Screening crystals of space group I-4m2 for a target density

This search looked for a crystal among 14 crystals of space group I-4m2 whose density was 4.47 g/cm³ to within 0.20 g/cm³. Each candidate was calculated separately with PBE in VASP.

The table below gives the known mean atomic mass of each candidate.

| candidate | mean atomic mass (u) |
|---|---|
| SnBi2Te4 | 149.58 |
| TiVO4 | 27.13 |
| LaTaSi2O8 | 42.00 |
| Hf2SiPbO8 | 60.02 |
| AlGa4P5 | 46.07 |
| SiGeO4 | 27.45 |
| Ga2GeTe4 | 103.21 |
| FeCoPt2 | 126.23 |
| In3As2P | 87.55 |
| GeBi2Te4 | 143.00 |
| Hg5Te2S3 | 135.43 |
| GaInGeS4 | 55.06 |
| Ge4Sn | 81.85 |
| MgZn4S5 | 44.61 |

Candidates were picked using a trend seen in earlier results for crystals of space group I-4m2, where those with a higher mean atomic mass mostly showed a higher density.

FeCoPt2 was calculated first and gave 15.25 g/cm³. The result was above the target, so the next candidate had a lower mean atomic mass. This was TiVO4 (27.13 u), which gave 3.97 g/cm³. A straight line through the last two results put the target at a mean atomic mass of about 31.52 u. Of the remaining candidates, SiGeO4 came nearest, with 27.45 u, and it gave 4.63 g/cm³. Its result lay close enough to the target of 4.47 g/cm³, so this was the crystal that was looked for.